Task: set the pressure so that the lattice parameter c of Sr2ZrTiO6 (I4/m) is 7.988 Å, within 0.004 Å. Method: PET-OMAD-S. Program: UPET 0.3.1. Runs are possible only at 0, 2, 4, 6 and 8 GPa.

The first run, at 2 GPa, gives 8.052 Å.

The value is too high. We know that pressure usually shortens the lattice parameters. So we move to 4 GPa. The result is 8.029 Å.

The last two runs define a straight line. It meets the target near 7.6 GPa. The closest setting is 8 GPa, which gives 7.989 Å.

This is within the tolerance. The search ends.